Which pressure brings the volume per atom of In2Ge2O7 (Fd-3m) to a set value?

For In2Ge2O7 (Fd-3m), find the pressure that gives a volume per atom of 10.39 Å³, to within 0.01 Å³. You compute each setting with PBEsol in VASP. Only the settings 0, 2, 4 and 6 GPa are available for runs.

At 0 GPa, the first calculation yields 10.58 Å³. The current value is too high. From physics we know that pressure lowers the volume per atom, so 2 GPa is the sensible next choice. It yields 10.49 Å³.

The last two runs, joined by a straight line, suggest about 4.2 GPa. The closest available choice is 4 GPa, and it yields 10.39 Å³. That meets the target within the tolerance. The search ends here, after three runs.

The following table gathers the runs described above, in the order in which they ran.

| pressure (GPa) | volume per atom (Å³) |
|---|---|
| 0 | 10.58 |
| 2 | 10.49 |
| 4 | 10.39 |